The question is which of the 12 crystals of space group P6_3/mmc reaches an entropy at 298 K of 39.8 J/(K·mol of atoms) within 1.0 J/(K·mol of atoms). Each candidate gets its own calculation with PET-OMAD-S in UPET 0.3.1. The volume per atom of each candidate is known from earlier calculations. The table lists it.

```
candidate  volume per atom (Å³)
Nb2BAs                   14.606
KZnSb                    30.434
BaLiP                    24.788
ScInO3                   12.737
SrAgP                    22.505
BaMg2                    32.436
BaLiBi                   32.272
AlAgO2                   10.967
Nb2AsC                   14.063
ZrOs2                    16.453
GaAgO2                   11.930
KLiTe                    30.230
```

The candidates are crystals of space group P6_3/mmc. In earlier results for such crystals, a larger volume per atom mostly went with a higher entropy at 298 K. This rule guides the search. The first candidate is KZnSb. Its entropy at 298 K comes out at 44.1 J/(K·mol of atoms). That is too high. The next candidate has a smaller volume per atom. It is BaLiP, at 24.788 Å³, and it gives 33.8 J/(K·mol of atoms). By a straight line through the last two results, the target lies near a volume per atom of 28.077 Å³. KLiTe comes closest among the rest (30.230 Å³) and gives 40.1 J/(K·mol of atoms). This crystal is the one sought. No further candidates need checking.